Among 10 crystals of three elements, we look for a Debye temperature of 262.81 K within 10.00 K. Candidates are run one after another with MACE-MPA-0 in MACE 0.3.16.

Each candidate's mean atomic mass is known beforehand and given below.

```json
[
  {"candidate": "Hf3NbO8", "structure": "Pm-3m", "mean atomic mass (u)": 63.03},
  {"candidate": "Sc2Sn2O7", "structure": "C2/m", "mean atomic mass (u)": 39.94},
  {"candidate": "MnCoPd2", "structure": "Pmmm", "mean atomic mass (u)": 81.68},
  {"candidate": "MnHgS2", "structure": "Cm", "mean atomic mass (u)": 79.91},
  {"candidate": "AgTe2Se", "structure": "I4/mmm", "mean atomic mass (u)": 110.51},
  {"candidate": "LaY2N3", "structure": "P-3m1", "mean atomic mass (u)": 59.79},
  {"candidate": "HfZnO3", "structure": "R-3", "mean atomic mass (u)": 58.37},
  {"candidate": "BaPd2P2", "structure": "I4/mmm", "mean atomic mass (u)": 82.42},
  {"candidate": "Ni2CuSn", "structure": "Ama2", "mean atomic mass (u)": 74.91},
  {"candidate": "FeCoNi6", "structure": "P4/mmm", "mean atomic mass (u)": 58.37}
]
```

For crystals of three elements, earlier results mostly pair a higher mean atomic mass with a lower Debye temperature. Candidates are picked with this in mind. Starting from Sc2Sn2O7, the calculated Debye temperature is 386.37 K. With the result too high, we turn to HfZnO3, which has a higher mean atomic mass (58.37 u). Result: 258.22 K. The search is therefore over: this crystal meets 262.81 K.